Target: a volume per atom of 23.493 Å³ for CdGeP2 (I-42d), within 0.005 Å³. The setting varied is strain along [001] under uniaxial stress, and the volume per atom is calculated with optB88-vdW using CP2K 2026.2. Only the following settings can be checked: -1.5, -1, -0.5 and 0 %.

First, at -1.5 %: 23.387 Å³. So far the value is too low, and stretching a crystal usually gives it more volume. On that basis -1 % is next. Outcome: 23.423 Å³. Drawing a straight line through the last two results puts the target near -0.03 %. At 0 %, the nearest setting available, the result is 23.496 Å³. The result meets the target (23.493 Å³) within tolerance. Search complete.

Each run discussed so far appears in the following table, listed in the order it was made.

```json
[
  {"strain (%)": -1.5, "volume per atom (Å³)": 23.387},
  {"strain (%)": -1, "volume per atom (Å³)": 23.423},
  {"strain (%)": 0, "volume per atom (Å³)": 23.496}
]
```